Sought: the pressure that gives Ga2In3As2P3 (R3m) a mean nearest-neighbour distance of 2.4985 Å ± 0.0030 Å. Method: SevenNet-0. Program: SevenNet 0.13.0. Calculations are available only at 0, 1, 2, 3 and 4 GPa.

The first run, at 0 GPa, gives 2.5281 Å.

It is known that pressure usually brings the atoms closer together. As the value so far is too high, the search continued with 1 GPa. The result was 2.5132 Å.

A straight line through the last two results puts the target near 2.0 GPa. At 2 GPa, the nearest setting available, the value is 2.4998 Å.

This meets the target within the tolerance. No further runs were made.